### Selection of a crystal with a target density from crystals that contain cobalt

A density of 4.5 g/cm³, within 0.2 g/cm³, is the target of this search among 12 crystals that contain cobalt. For each candidate, the density is obtained from a separate MACE-MPA-0 calculation in MACE 0.3.16.

For all candidates, the mean atomic mass is available in advance, as listed below.

| candidate | structure | mean atomic mass (u) |
|---|---|---|
| Al2FeCoAs2 | R-3m | 53.1 |
| TaCo2 | cubic Laves | 99.6 |
| CoIrSiGe | P2_1 | 88.0 |
| CoIrSi2 | P2_1 | 76.8 |
| ZnCoTe2 | P4/mmm | 94.9 |
| Al4CoRh2Ru | P4mm | 59.2 |
| CoNi2B3 | Cmcm | 34.8 |
| Ta2NbCo9 | R3m | 82.1 |
| Co3NiSi3Ge | R3 | 49.0 |
| CoMo2 | fluorite | 83.6 |
| Co10Ag3Pd | Pm | 72.8 |
| Al4CoNi3Si4 | P2_1/m | 37.9 |

In earlier results for crystals that contain cobalt, the density is mostly higher when the mean atomic mass is higher. The selection of candidates is based on this. A first calculation is made for Ta2NbCo9, yielding 11.2 g/cm³. The last result exceeds the target. A candidate with a lower mean atomic mass is therefore calculated: Al4CoNi3Si4 (37.9 u), which yields 4.5 g/cm³. With this result inside the tolerance, the crystal is identified as the one sought, after two runs.